The question is which of 10 crystals that contain tin has an elastic constant C12 of 107.15 GPa, within 3.00 GPa. The elastic constant C12 is calculated with PET-MAD-S 1.6 in UPET, one candidate at a time. The candidates and their volume per atom, as known from earlier calculations, are set out below.

| candidate | volume per atom (Å³) |
|---|---|
| Si2Ge7Sn (R3m) | 23.49 |
| CuAuSn2 (R-3) | 20.88 |
| Sc2SnSe4 (I-4m2) | 25.27 |
| TaSi8SnC10 (R3m) | 11.29 |
| Si3GeSn2N8 (R3m) | 10.10 |
| Si5Sn3 (R3m) | 25.39 |
| GeSnO3 (cubic perovskite) | 12.94 |
| Si3SnC4 (P-43m) | 11.66 |
| SiSn3C (R3m) | 23.26 |
| SnPb4Se5 (I4/mmm) | 29.17 |

Among crystals that contain tin, a larger volume per atom has in earlier results mostly gone with a lower elastic constant C12, which served as a guide in choosing the next candidate. Starting with Sc2SnSe4, the calculation gives an elastic constant C12 of 38.45 GPa. Since the value falls short of the target, the next candidate is Si3SnC4, whose volume per atom is smaller at 11.66 Å³. Its result is 120.30 GPa. A straight line through the last two results puts the target at a volume per atom of about 13.85 Å³. Of the remaining candidates, GeSnO3 comes closest with 12.94 Å³, and it gives 105.18 GPa. Its result meets the target of 107.15 GPa within the tolerance, which identifies it as the crystal sought.